The task is to find which of 14 crystals that contain silicon has a longitudinal speed of sound of 6.608 km/s, within 0.100 km/s. The longitudinal speed of sound is calculated for one candidate at a time with SevenNet-l3i5 in SevenNet 0.13.0. Earlier calculations give the following values of mean nearest-neighbour distance for the candidates.

```
candidate	structure	mean nearest-neighbour distance (Å)
Hf2SiGeO8	C222	1.88
CoNi2IrSi4	Pm	2.31
HfTaSi	Pnma	2.65
TiSiO4	I4_1md	1.80
Hf2Co4Si3Ge	Amm2	2.36
MgZnSiO4	I2_12_12_1	1.75
CoNi2WSi8	P2/m	2.34
CoNiSiGe	Pmm2	2.35
FeCoNiSi6	Imm2	2.31
HfSi3S8	C2/m	2.29
TaNbIr4Mo2Si4	Pm	2.47
LiSiBSe4	I-4	2.20
NiPd2RuSi4	Pm	2.39
TiMo2SiC4	P3m1	1.95
```

The selection relies on a trend seen in earlier results for crystals that contain silicon: a larger mean nearest-neighbour distance mostly accompanies a lower longitudinal speed of sound.

The first candidate is CoNi2WSi8, with a calculated longitudinal speed of sound of 5.581 km/s.

Since the value falls short of the target, the search moves to a smaller mean nearest-neighbour distance and takes LiSiBSe4 (2.20 Å). Its result is 3.749 km/s.

The value for LiSiBSe4 runs counter to the rule of thumb and moves away from the target. Factors other than the mean nearest-neighbour distance evidently contribute, and further candidates are examined. As the result lies below the target, TiSiO4 is chosen next for its smaller mean nearest-neighbour distance of 1.80 Å. It yields 9.735 km/s.

The last two results, taken on a straight line, reach the target at a mean nearest-neighbour distance of approximately 2.01 Å. The candidate closest to this value is TiMo2SiC4 (1.95 Å), for which the result is 6.550 km/s.

This meets the target within the tolerance, and the crystal sought is thus identified.